The question is this. Which of 9 crystals that contain gallium has a mean nearest-neighbour distance of 2.4779 Å, within 0.0200 Å? The mean nearest-neighbour distance is calculated for one candidate at a time, with PET-OMat-S in UPET 0.3.1.

For every candidate, the mean atomic mass is already known. The table lists it.

```
candidate  structure  mean atomic mass (u)
GaMo2C      P6_3/mmc                  68.4
Ga4SbAs3        Amm2                  78.2
Ga4SbAs3       P-43m                  78.2
GaInAsP           Cm                  72.6
GaAlAs2         P3m1                  61.6
GaB2Sb2As       Imm2                  68.3
EuGaO3          C2/m                  53.9
Ga3AsN2         Imm2                  52.0
Zr2GaBi         Amm2                 115.3
```

Earlier results suggest a rule that holds for crystals that contain gallium. Where the mean atomic mass is higher, the mean nearest-neighbour distance is mostly larger as well. We follow this rule in choosing candidates. We begin with Zr2GaBi. The result is 2.7991 Å. This is too high. The next candidate should have a lower mean atomic mass. We take Ga4SbAs3 (Amm2), with a mean atomic mass of 78.2 u. It gives 2.5144 Å. On a linear estimate, the target corresponds to a mean atomic mass of about 73.4 u. The nearest remaining candidate is GaInAsP, with a mean atomic mass of 72.6 u. It yields 2.4737 Å. The calculation for GaInAsP gives 2.4737 Å, which meets the target of 2.4779 Å. This required three runs.